Among 9 crystals that contain gallium, one with a minimum direct gap of 0.931 eV within 0.060 eV is sought. Each candidate is calculated separately using optB88-vdW in CP2K 2026.2.

The table below lists the volume per atom of each candidate, taken from earlier calculations.

```
candidate   structure  volume per atom (Å³)
Sc2Al3GaN6         Cm                 9.760
AlGa4As5          R3m                23.967
GaInSe2         P-6m2                28.290
Al6GaSbAs6        R3m                24.556
GaAlAs2         I-42d                23.829
Ga2CdS4        spinel                20.977
GaInO3             R3                12.031
Sc3GaO6            R3                11.367
Al3Ga2InN6       P3m1                11.922
```

The choice was guided by earlier results for crystals that contain gallium, in which a larger volume per atom mostly comes with a smaller minimum direct gap.

1. The first candidate is Sc3GaO6, with a minimum direct gap of 4.340 eV.
2. Since the value is too high, the next candidate should have a larger volume per atom. GaInSe2 (28.290 Å³) is chosen and gives 0.240 eV.
3. A straight line through the last two results puts the target at a volume per atom of about 25.438 Å³. Of the candidates left, Al6GaSbAs6 comes nearest, with 24.556 Å³, and it gives 0.234 eV.
4. This result for Al6GaSbAs6 does not follow the rule of thumb, as it is further from the target. Other factors besides volume per atom must matter. Because the result is too low, GaAlAs2 is calculated next, as its volume per atom of 23.829 Å³ is smaller. It gives 0.890 eV.

This is the crystal being searched for, and the search ends after four runs.